### Matching a wanted volume per atom among crystals that contain chlorine

The search covers 14 crystals that contain chlorine. The goal is a volume per atom of 16.1 Å³, within 0.7 Å³. One by one, candidates get a PBEsol calculation in VASP 6.6.1.

For each candidate, the table shows its known mean atomic mass.

```
candidate	structure	mean atomic mass (u)
LuYPCl	R3m	83
Cs2NaCl3	P-3m1	66
Cs2SnI5Cl	I4mm	117
La3In4Cl	I4/mcm	114
RbLaAsCl	R3m	84
NaAsNCl	R3m	37
Na5BrCl4	R-3m	34
KClO4	P4_2/nmc	23
Li3Ag3BrCl5	P3m1	50
Cs4ZnHgCl8	Pm	77
Ba5Br8Cl2	P4/n	93
Cs2AgPCl6	Fm-3m	62
Co2NCl	P3m1	42
K2AuCl3	P-3m1	64
```

Earlier results for crystals that contain chlorine show a pattern. Those with a higher mean atomic mass mostly have a larger volume per atom. This guides the choice of the next candidate. We start with Cs4ZnHgCl8. The result is 34.3 Å³. To bring the value down, we need a lower mean atomic mass. KClO4 has 23 u and gives 16.0 Å³. This crystal is the one that was sought, and the search stops.